A search of films with (010) faces for a target electron affinity

Our question is which of 11 films with (010) faces has an electron affinity equal to 3.80 eV, within a tolerance of 0.03 eV. We answer it by calculating one candidate at a time, with WC in SIESTA 5.4.2. It should be mentioned that the crystal structures were taken from an earlier relaxation with r2SCAN. The table below lists the band gap of each candidate, as known from earlier calculations.

```json
[
  {"candidate": "Na5LiC6(010)", "crystal structure": "Imm2", "film": "6.1 Å", "band gap (eV)": 3.653},
  {"candidate": "CuPbAsO4(010)", "crystal structure": "P-1", "film": "11.4 Å", "band gap (eV)": 2.082},
  {"candidate": "Li2TiO3(010)", "crystal structure": "C2/c", "film": "8.6 Å", "band gap (eV)": 2.154},
  {"candidate": "Sc2Ge2Te4Se(010)", "crystal structure": "Cm", "film": "11.5 Å", "band gap (eV)": 1.093},
  {"candidate": "Al3GaIn2As3P3(010)", "crystal structure": "Cm", "film": "6.1 Å", "band gap (eV)": 0.555},
  {"candidate": "In3SbAsP(010)", "crystal structure": "Cm", "film": "8.9 Å", "band gap (eV)": 1.068},
  {"candidate": "Sn2Te5(010)", "crystal structure": "C2/m", "film": "4.3 Å", "band gap (eV)": 1.052},
  {"candidate": "Ge2TeSe(010)", "crystal structure": "Cm", "film": "8.1 Å", "band gap (eV)": 0.863},
  {"candidate": "ZnSnAsP(010)", "crystal structure": "Cc", "film": "8.1 Å", "band gap (eV)": 0.648},
  {"candidate": "Ge2Sb2Te5(010)", "crystal structure": "Cm", "film": "6.0 Å", "band gap (eV)": 0.792},
  {"candidate": "AlGaInAs3(010)", "crystal structure": "Imm2", "film": "4.1 Å", "band gap (eV)": 1.529}
]
```

Among films with (010) faces, a larger band gap has mostly gone together with a smaller electron affinity in earlier results. This helps us decide which candidate to try next.

1. For the first run we choose Ge2TeSe(010), and obtain 4.06 eV.
2. Since the value is too high, the next candidate should have a larger band gap. We take In3SbAsP(010) (1.068 eV) and find 3.74 eV.
3. If we draw a straight line through the last two results, we expect the target near a band gap of 1.030 eV. The closest remaining crystal is Sn2Te5(010) (1.052 eV), which yields 3.79 eV.

This crystal meets the target within the tolerance, which concludes the search.